Finding a target density among crystals that contain nitrogen

Which of 15 crystals that contain nitrogen has a density of 6.0 g/cm³, within 0.3 g/cm³? We calculate the density with SCAN in VASP, one candidate at a time. The following table shows the mean atomic mass, known in advance for every candidate.

| candidate | structure | mean atomic mass (u) |
|---|---|---|
| TiN | rock salt | 30.94 |
| TaV2N3 | R32 | 54.14 |
| AlIn5N6 | P31m | 57.09 |
| ScAl3N4 | Cm | 22.74 |
| Al3InN4 | Cm | 31.47 |
| ScAl2InN4 | P2/m | 33.72 |
| YScAl2N4 | P4/mmm | 30.48 |
| TaMo2N3 | R32 | 69.15 |
| In3Sb2N | Immm | 100.33 |
| Al6As3P2N | P31m | 38.55 |
| AlGaIn2N4 | P-4m2 | 47.80 |
| In4CN3 | Pm-3m | 64.16 |
| ZrSi2N4 | spinel | 29.06 |
| ScIn3N4 | P-43m | 55.68 |
| ScN | rock salt | 29.48 |

To choose among the candidates, the search uses what earlier results show for crystals that contain nitrogen, namely that a higher mean atomic mass mostly comes with a higher density.

1. For Al3InN4, the first candidate, the calculated density is 4.5 g/cm³.
2. This is too low, so the next candidate has a higher mean atomic mass: AlGaIn2N4, with 47.80 u. It gives 6.1 g/cm³.

So the search ends here, with the crystal it looks for.